The aim is to identify which of 8 films that contain indium has an electron affinity of 4.414 eV, to within 0.030 eV. The electron affinity is calculated with PBE+D3 in CP2K, one candidate at a time.

The following table lists the mean nearest-neighbour distance of the candidates, taken from earlier calculations.

\begin{tabular}{lrrr}
\hline
candidate & crystal structure & film & mean nearest-neighbour distance (Å) \\
\hline
Ga2In2AsPN2(11-20) & – & 8 Å, P at the surface & 2.0892 \\
InSb(11-20) & wurtzite & 4.7 Å & 2.8217 \\
GaInAsN(11-20) & – & 8 Å, As at the surface & 2.1019 \\
In3Sb2As(010) & Imm2 & 6.9 Å & 2.7567 \\
GaIn2Sb3(010) & Imm2 & 6.8 Å & 2.7799 \\
InP(10-10) & wurtzite & 7.2 Å & 2.5234 \\
Ga2In2SbAsN2(11-20) & – & 8 Å, Sb at the surface & 2.1225 \\
GaInSbP(11-20) & R3m & 4.2 Å & 2.4636 \\
\hline
\end{tabular}

For films that contain indium, previous results suggest that the mean nearest-neighbour distance and the electron affinity tend to move in opposite directions: those with a larger mean nearest-neighbour distance mostly have a smaller electron affinity. This serves as a guide in the present search. As the first candidate, Ga2In2AsPN2(11-20) is calculated, yielding an electron affinity of 4.653 eV. This value is too high, so a crystal with a larger mean nearest-neighbour distance is considered next: Ga2In2SbAsN2(11-20), whose mean nearest-neighbour distance is 2.1225 Å. It gives 4.403 eV. This crystal is therefore the one that was sought, and the search ends after two runs.